To find the strain along a shortest lattice vector under uniaxial stress that gives AlBN2 (single layer) a minimum direct gap of 3.816 eV within 0.020 eV, I ran PBEsol calculations in GPAW. Settings other than 0, +1.5, +3 and +6 % cannot be run.

Run one, at 0 %: 3.338 eV. With the first run at the limit of the range giving a value that was too low, every remaining setting lies on one side of it. Next in line was +1.5 %, which gave 3.534 eV. A linear estimate through the last two runs gives about +3.7 %. +3 % is the nearest setting there, with 3.705 eV. The last step went the right way but not far enough, so the next run is at +6 %, further on. It gives 3.808 eV. This lies within the tolerance of the target, which ends the search.

For reference, the full list of runs, oldest first:

| strain (%) | minimum direct gap (eV) |
|---|---|
| 0 | 3.338 |
| 1.5 | 3.534 |
| 3 | 3.705 |
| 6 | 3.808 |